The question is at which biaxial strain in the (0001) plane the band gap of AlGa2InO6 (R3) reaches 2.12 eV, to within 0.02 eV. Calculations with VASP at the PBE level are used to answer it. Calculations are, however, available only at 0, +1, +2 and +3 %, so the answer must be drawn from these settings alone.

Starting at 0 %, one obtains 2.41 eV. At the extreme setting tried first, the value came out too high. This leaves only the settings on one side of it, and of these +2 % is the next to be tried, yielding 2.11 eV. The search ends at +2 %, which gives 2.11 eV and thus meets the target of 2.12 eV. It required two runs.